The task is to find a biaxial strain in the (100) plane for Mg2ZnCdO4 (P4/mmm). At that biaxial strain in the (100) plane, the mean nearest-neighbour distance should be 2.210 Å, within 0.002 Å. Calculations with PW91 in SIESTA answer this. The settings at which a calculation may be performed are restricted to -1.5, -1, -0.5 and 0 %.

At 0 %, the first run yields 2.231 Å. So far the result was too high. It is known that stretching a crystal usually moves its atoms apart. That pointed to -1 % as the next setting. The run gave 2.209 Å. This is within the tolerance. The search ends here. Exactly 2.210 Å lies at about -0.955 %. This follows from interpolating between the runs.